Search among 10 crystals of space group P-6m2 for a volume per atom of 51.2 Å³, within 1.0 Å³. Each candidate is calculated separately with PBE, using VASP.

For each candidate, the mean atomic mass is already available:

```
candidate  mean atomic mass (u)
Ba2AsTe                     119
Ga7As                        70
Li2Mo3Sb                     71
PtSeS4                       67
Cu5Mo                        69
CsH5                         23
ScGa3Te                      76
Sn5As3                      102
SrTiC                        49
Zr2B3                        43
```

Earlier results for crystals of space group P-6m2 show that those with a higher mean atomic mass mostly have a larger volume per atom. This guides the choice of the next candidate.

First candidate: Sn5As3, with 39.8 Å³. The value is below the target. The next candidate, Ba2AsTe, has a higher mean atomic mass of 119 u and yields 50.9 Å³. The result is within the tolerance, so this is the crystal that was looked for.